To answer at which pressure the lattice parameter a of Ta2HgMo (Heusler) reaches 6.5336 Å within 0.0060 Å, runs with PBE in CP2K are carried out. Only the settings 0, 4, 8 and 12 GPa were available for the runs.

With 12 GPa as the first setting, the result is 6.4924 Å. It is known that pressure usually shortens the lattice parameters. With the present value too low, the next run therefore uses 8 GPa, which yields 6.5295 Å. With this value inside the tolerance, the search is complete after two runs.